Step by step: screening crystals that contain nitrogen for their minimum direct gap

We want to find, among 11 crystals that contain nitrogen, a crystal with a minimum direct gap of 1.195 eV, allowing 0.090 eV either way. The minimum direct gap is calculated for one candidate after another with MS2 in VASP 6.6.1. The geometry of each crystal comes from an earlier relaxation with r2SCAN, a separate method.

For every candidate, the mean atomic mass is already known. The table lists it.

| candidate | mean atomic mass (u) |
|---|---|
| Ga3InN4 (R3m) | 47.50 |
| LaZrNO2 (Pmma) | 55.23 |
| TaNO (P2_1/c) | 70.32 |
| AlBPN (P3m1) | 20.69 |
| LaHfNO2 (Pmma) | 72.68 |
| RbSn2N3O12 (R-3) | 30.94 |
| AlN (P6_3/mmc) | 20.49 |
| YScAlN3 (C2/m) | 33.81 |
| Ba3SbN (P6_3/mmc) | 109.55 |
| NaNO2 (Imm2) | 17.25 |
| Hf3N4 (I-43d) | 84.50 |

Earlier results for crystals that contain nitrogen show that those with a higher mean atomic mass mostly have a smaller minimum direct gap. We can use this to guide our choice. Our first calculation is for NaNO2, with a result of 3.068 eV. Too high. The next candidate should have a higher mean atomic mass, so we take LaHfNO2, at 72.68 u, and get 1.451 eV. A linear estimate from the last two results suggests a mean atomic mass of about 81.46 u. Among the crystals still left, Hf3N4 is nearest, at 84.50 u. Its result is 1.145 eV. We are now close enough to the target of 1.195 eV, and this crystal is the one we wanted.